## Screening of tantalum-doped crystals that contain oxygen for a prescribed maximum gap near the Fermi level

Which of 12 tantalum-doped crystals that contain oxygen has a maximum gap near the Fermi level of 1.007 eV, within 0.100 eV? Candidates are calculated one after another with PBE in VASP 6.6.1.

For each candidate, the change in volume per atom from previous calculations is shown in the table below.

```
candidate,crystal structure,defect,change in volume (%)
HfTiO4,I-4m2,"Ta-doped, cell of 30 atoms",1.539
ZrHf3O8,I-42m,"Ta-doped, cell of 48 atoms",-0.076
ZrGeO4,Pmn2_1,"Ta-doped, cell of 24 atoms",0.407
WO3,Cmcm,"Ta-doped, cell of 32 atoms",0.530
Sr2TiPbO6,P4mm,"Ta-doped, cell of 40 atoms",1.351
Ba2MgWO6,Fm-3m,"Ta-doped, cell of 40 atoms",0.842
Hf2TiVO8,Pm,"Ta-doped, cell of 24 atoms",0.234
HfO2,P4_2/nmc,"Ta-doped, cell of 24 atoms",-0.411
Ti3MnO8,P6_3mc,"Ta-doped, cell of 24 atoms",4.377
MgZnW2O8,P2,"Ta-doped, cell of 24 atoms",0.912
ZnWO4,P2/c,"Ta-doped, cell of 24 atoms",0.454
ZnSnO3,R3c,"Ta-doped, cell of 40 atoms",0.930
```

The choice is guided by a trend seen in earlier results for tantalum-doped crystals that contain oxygen: as the change in volume per atom rises, the maximum gap near the Fermi level mostly falls. The search starts with Ta-doped Ba2MgWO6, for which 2.886 eV is obtained. Too high. A larger change in volume per atom is chosen next, that of Ta-doped HfTiO4 (1.539 %), which yields 2.655 eV. Since the value is too high, Ta-doped Ti3MnO8 is calculated next for its larger change in volume per atom of 4.377 %. The result is 0.950 eV. With three runs made in total, this crystal is identified as the one sought.